The strain along [100] under uniaxial stress at which LaYAl2O6 (I-42m) reaches the wanted band gap

In this part we want to find the strain along [100] under uniaxial stress at which the band gap of LaYAl2O6 (I-42m) reaches 3.631 eV, within 0.007 eV. To answer this we ran calculations with PBE in GPAW 26.7.0. Our choice was restricted to the settings we could actually run, which were -1.6, -0.8, 0, +0.8 and +1.6 %.

The first run, at 0 %, gives 3.682 eV.

The result is too high. With only one point the direction is unclear, so we checked -1.6 % as well: 3.575 eV.

From a straight line through the last two runs we expect the target at about -0.76 %. The nearest setting is -0.8 %, giving 3.632 eV.

This is close enough to 3.631 eV, and we are done after three runs.